SrBi2O6 (P-31m): adjusting the strain along [11-20] under uniaxial stress to set the onset of strong absorption

The question is at which strain along [11-20] under uniaxial stress the onset of strong absorption of SrBi2O6 (P-31m) reaches 4.186 eV, within 0.008 eV. I answered it with r2SCAN (shifted to the DD-r2SCANH gap) calculations in VASP. Calculations can only be done at 0, +1, +2 and +3 %.

I started at +3 %, which gives 4.015 eV. The opening run was at the limit of the settings and gave too low a value. All other settings are therefore on the same side, and +2 % came next. It returned 4.076 eV.

Drawing a straight line through the last two results gives roughly +0.2 %. The next run is at 0 %, the nearest available setting, and gives 4.182 eV. This is close enough to 4.186 eV, and the search ends after three runs.